Which of these 12 crystals that contain germanium has a minimum direct gap of 3.1 eV, within 0.1 eV? Each candidate is calculated in turn, with LDA in SIESTA. From earlier calculations, the mean nearest-neighbour distance is known for every candidate. It is listed below.

```
candidate	mean nearest-neighbour distance (Å)
GePbSeS (Pm)	2.72
ScAuGe (half-Heusler)	2.66
HfGeSn2N4 (Cm)	1.98
SiGe3 (P-3m1)	2.40
Ge3Te2Se (P-3m1)	2.89
ZrGe3O8 (P-4m2)	1.89
TiGe (zinc blende)	2.47
In2Ge2O5 (P-3m1)	2.22
TiNiGe (half-Heusler)	2.40
Ge2SiN4 (P2_1/m)	1.77
Si3Ge2SnN8 (C2/m)	1.85
Cd2SiGeO6 (R3)	1.89
```

For crystals that contain germanium, a larger mean nearest-neighbour distance mostly goes with a smaller minimum direct gap. We use this to pick the next candidate.

In2Ge2O5 is calculated first. It gives 0.3 eV.

Since the result is too low, the next candidate has a smaller mean nearest-neighbour distance. This is Si3Ge2SnN8, with 1.85 Å. Its result: 1.1 eV.

Too low. Next comes a crystal with a smaller mean nearest-neighbour distance, Ge2SiN4 (1.77 Å). Result: 3.0 eV.

This crystal matches the target 3.1 eV. The search stops after three runs.